At which pressure does the Fermi velocity of CoSi2 (fluorite) reach 7.588 ×10⁵ m/s, within 0.020 ×10⁵ m/s? This section answers the question with PBE calculations in GPAW. Calculations are available only at 0, 5, 10 and 15 GPa.

At 15 GPa, the starting point, the value is 7.711 ×10⁵ m/s. A value that is too high at the extreme setting of the range leaves only one direction open. The search continued with 5 GPa and obtained 7.452 ×10⁵ m/s. A straight line through the previous two results crosses the target at about 10.3 GPa. Taking the nearest available setting, 10 GPa, yields 7.589 ×10⁵ m/s. This meets the target 7.588 ×10⁵ m/s within the tolerance, and no further run is needed.

For reference, the runs described above are listed below in the sequence in which they were made.

| pressure (GPa) | mean Fermi velocity (×10⁵ m/s) |
|---|---|
| 15 | 7.711 |
| 5 | 7.452 |
| 10 | 7.589 |